## Search over biaxial strain in the (0001) plane for a target mean nearest-neighbour distance in Ba2LaSbO6 (R-3)

At which biaxial strain in the (0001) plane does the mean nearest-neighbour distance of Ba2LaSbO6 (R-3) come to 2.176 Å, within 0.001 Å? The question was answered with PBEsol calculations carried out in VASP 6.6.1. Runs are available at -1.5, -1, -0.5 and 0 % and at no other settings, which means the setting in question can only be one of these.

The initial run is made at 0 % and gives 2.186 Å. It is known that stretching a crystal usually moves its atoms apart. With the current value too high, this pointed the search toward -0.5 %, and the run there gave 2.181 Å. A straight line through the last two runs reaches the target at about -1.00 %, so the nearest available setting, -1 %, is taken next and gives 2.177 Å. This satisfies the tolerance, and the search is complete.